Setting the mean nearest-neighbour distance of GaInSbAs (Pmm2) by varying the biaxial strain in the (100) plane

For GaInSbAs (Pmm2), the biaxial strain in the (100) plane giving a mean nearest-neighbour distance of 2.5946 Å (within 0.0020 Å) is determined by a series of PBEsol runs in VASP. Calculations are available for -2.4, -1.2, 0, +1.2 and +2.4 % only.

Starting at 0 %, a value of 2.5820 Å is obtained. So far the value is too low. +2.4 % is tried next, since stretching a crystal usually moves its atoms apart. It gives 2.6070 Å.

Linear estimation from the last two results gives about +1.2 %. At +1.2 %, the nearest setting available, 2.5953 Å is obtained. With this, the tolerance is satisfied. In total, three runs were made.